Calculations with PET-MAD-S 1.6 in UPET are used to find out which strain along [110] under uniaxial stress brings the mean nearest-neighbour distance of La2Zr2O7 (Fd-3m) to 2.1610 Å, to within 0.0008 Å. No settings other than -3, -2, -1 and 0 % can be used in the calculations.

At 0 %, the first calculation gives 2.1664 Å. Because stretching a crystal usually moves its atoms apart, and the value at this point is too high, it makes sense to move to −1 %. This run gave 2.1606 Å. This meets the target of 2.1610 Å within the tolerance, and the search ends.